Here we look for the share of Zr replaced by W at which the density of states near the Fermi level of ZrSi (Pnma) equals 0.34 states/eV per atom, within 0.01 states/eV per atom, based on PBEsol calculations in GPAW 26.7.0. Runs are available only at the following settings: 0, 6.25, 12.5 and 25 %.

The first calculation is done at 0 % and comes out at 0.31 states/eV per atom.

The search started at one end of the range of settings. That first value was too low, so the search has to head the other way. Trying 12.5 % gives 0.39 states/eV per atom.

A linear estimate based on the last two runs suggests 4.7 %. Since 6.25 % is the nearest setting available, that is where the next run goes. It gives 0.34 states/eV per atom.

That falls within the tolerance, which completes the search in three runs.